The question was at which pressure the Fermi velocity of Mo (bcc) reached 8.289 ×10⁵ m/s, within 0.020 ×10⁵ m/s. We answered it with PBEsol calculations in Elk. The available settings were 0, 3, 6, 9 and 12 GPa. No others could be used.

The search began at 6 GPa, which gave 8.205 ×10⁵ m/s. That was too low. One run did not show which way to go, so we tried 0 GPa. It gave 8.044 ×10⁵ m/s. A linear estimate put the target at about 9.1 GPa. The next run used 9 GPa, the nearest setting. Result: 8.280 ×10⁵ m/s. With 8.280 ×10⁵ m/s at 9 GPa, the target was met. In total we made three runs.